The aim was to find, among 16 crystals of three elements, a crystal with a band gap of 3.074 eV within 0.200 eV. Calculations used rSCAN in GPAW, one candidate after another. Structural relaxation had been done with r2SCAN before these calculations. Below, the candidates are listed with their known mean atomic mass.

| candidate | structure | mean atomic mass (u) |
|---|---|---|
| Sc4AsP3 | Pm-3m | 43.46 |
| Mg3WO6 | R-3 | 35.27 |
| Cs3KF4 | Pm-3m | 64.23 |
| Ga4SbAs3 | Pmm2 | 78.18 |
| HfSiC2 | P3m1 | 57.65 |
| YScO3 | P3m1 | 36.37 |
| Al3GaSb4 | P-43m | 79.71 |
| CoCuSn2 | P-3m1 | 89.97 |
| HfTaC2 | C2/m | 95.87 |
| In2ICl | P4/mmm | 98.00 |
| Sc3InO6 | Pm | 34.57 |
| TaAlO4 | I4_1md | 45.32 |
| SrGeSe3 | cubic perovskite | 79.43 |
| Ge2SeS | R-3m | 64.07 |
| InHgPt | P3m1 | 170.16 |
| Ga2InP3 | Cm | 57.86 |

We guided the choice by a trend seen in earlier results for crystals of three elements. Those with a higher mean atomic mass mostly show a smaller band gap.

For Al3GaSb4, the first candidate, the band gap is 0.751 eV.

The value is too low. The next candidate, YScO3, has a lower mean atomic mass of 36.37 u and gives 4.084 eV.

The linear estimate for the mean atomic mass is 49.50 u. Among those left, TaAlO4 is closest, at 45.32 u. Its value is 3.168 eV.

TaAlO4 gives 3.168 eV, which meets the target of 3.074 eV. In total we made three runs.